The task is to find, among 14 crystals that contain silicon, a crystal whose minimum direct gap is 1.475 eV to within 0.200 eV. Each candidate is calculated in turn with GLLB-SC, using GPAW. All calculations start from structures that were relaxed with r2SCAN in a previous step. The mean atomic mass of every candidate is known in advance and is given in the following table.

| candidate | structure | mean atomic mass (u) |
|---|---|---|
| SiO2 | P3_221 | 20 |
| Si11Ge5 | Pm | 42 |
| Si3As4 | P-43m | 55 |
| Si3Ge5Sn2 | Imm2 | 68 |
| SiGe | Ama2 | 50 |
| Si2Ge3Sn | Imm2 | 65 |
| TiSi3O8 | C2/m | 22 |
| SnSiO4 | Cmmm | 35 |
| CuSi2N3 | Cmc2_1 | 27 |
| Si7Ge | Cm | 34 |
| Si3N4 | Fd-3m | 20 |
| Si2GeC | I-42d | 35 |
| ZrSiC2 | P3m1 | 36 |
| SiGe | wurtzite | 50 |

Earlier results for crystals that contain silicon show that those with a higher mean atomic mass mostly have a smaller minimum direct gap, and we use this to guide the choice of candidates.

As a first candidate we take Si11Ge5, which gives 0.943 eV.

Because the value is below the target, we look for a lower mean atomic mass and take ZrSiC2 (36 u). Its result is 1.566 eV.

The search among the crystals is complete, since this one meets the target of 1.475 eV.